Here we look for a pressure that brings the lattice parameter b of Si2GeSnO8 (Cmmm) to 6.334 Å. The tolerance is 0.007 Å. The runs use rigid-ion Morse in LAMMPS 22 Jul 2025. Only a fixed set of settings can be run: 0, 5, 10, 15 and 20 GPa.

First run: at 0 GPa, we get 6.375 Å. The last value was too high. Since pressure usually shortens the lattice parameters, the right move is toward 5 GPa. The result there is 6.334 Å. The search ends here, after two runs, since this result meets the target within the tolerance.